**Finding the number of layers at which GaSe (P6_3mc) reaches a given electron affinity**

At what number of layers does the electron affinity of GaSe (P6_3mc) reach 3.50 eV, to within 0.01 eV? We answer this with calculations using r2SCAN+D3(BJ) in VASP 6.6.1. Runs are available only at 1, 2, 3 and 4 layers, and no intermediate settings may be used.

We begin at 3 layers and obtain 3.71 eV. The value is above the target. Since one run alone does not show the direction, we try 1 layer next and obtain 3.50 eV. The result lies within the tolerance, and the search for 3.50 eV is complete after two runs.